For AlAs (zinc blende), the mean nearest-neighbour distance depends on the strain along [111] under uniaxial stress. The search seeks a mean nearest-neighbour distance of 2.437 Å, within 0.002 Å. The calculations use GPAW 26.7.0 with PBEsol. Calculations are available only at -3, -2, -1 and 0 %.

At 0 %, the first result is 2.462 Å.
The result so far was too high. Since stretching a crystal usually moves its atoms apart, the next run used −2 %. It gave 2.438 Å.
The result lies within the tolerance. No further runs were needed.